Reaching a target band gap in BaHfGa2O6 (I-42m) by adjusting the pressure

The question is at which pressure the band gap of BaHfGa2O6 (I-42m) reaches 2.91 eV, within 0.02 eV. Calculations with PBEsol in VASP 6.6.1 are used to answer it. Runs can be carried out at 0, 1.5, 3, 4.5 and 6 GPa, and at no other setting.

The first setting tried is 1.5 GPa. It gives 2.72 eV.

This value is too low. One run does not show which way to move, so a second run is made at 3 GPa. It gives 2.81 eV.

Fitting a straight line through the last two runs suggests about 4.7 GPa. At 4.5 GPa, the nearest available setting, the value is 2.91 eV.

This meets the target of 2.91 eV within the tolerance. Three runs were needed in total.